The task is to find the strain along [0001] under uniaxial stress at which WO3 (P6/mmm) has a mean nearest-neighbour distance of 1.9091 Å, to within 0.0010 Å. The calculations use PBEsol in VASP. Our choice is restricted to -1.6, -0.8, 0, +0.8 and +1.6 %, because these are the only settings at which a run can be done.

We start at 0 % and obtain 1.9055 Å.

At this point the value is too low. Recall that stretching a crystal usually moves its atoms apart. Following this, we move to +0.8 %, which gives 1.9093 Å.

With this, we are within the tolerance of the target, and no further runs are needed.

An interpolation between the runs puts exactly 1.9091 Å at roughly +0.758 %.